# Screening of crystals of space group Cm for a target band gap

Sought: a crystal, out of 13 crystals of space group Cm, whose band gap is within 0.050 eV of 1.462 eV. Method: HSE06+D3. Program: VASP 6.6.1. One candidate per run.

For each candidate, the mean nearest-neighbour distance from earlier calculations is as follows.

| candidate | mean nearest-neighbour distance (Å) |
|---|---|
| Zr3HfSe12 | 2.523 |
| In4Sb4Se3S | 2.659 |
| BiSb3S8 | 2.334 |
| Ga2SeS | 2.382 |
| In4Sb4SeS3 | 2.628 |
| Bi6Te3Se4S2 | 2.880 |
| Al2SeS | 2.352 |
| AsPN2F4 | 1.604 |
| Bi3SbS8 | 2.383 |
| ZrHf3Se12 | 2.518 |
| Al3InSe4 | 2.455 |
| WMoS4 | 2.384 |
| Ga4Se3S | 2.411 |

In earlier results for crystals of space group Cm, mean nearest-neighbour distance and band gap mostly move in opposite directions, with a larger mean nearest-neighbour distance corresponding to a smaller band gap. Candidates are chosen accordingly. The search begins with AsPN2F4, for which the calculated band gap is 5.990 eV. The value is above the target. The next candidate, In4Sb4Se3S, has a larger mean nearest-neighbour distance (2.659 Å) and gives 1.454 eV. With a deviation from 1.462 eV inside the tolerance, this crystal is the one sought.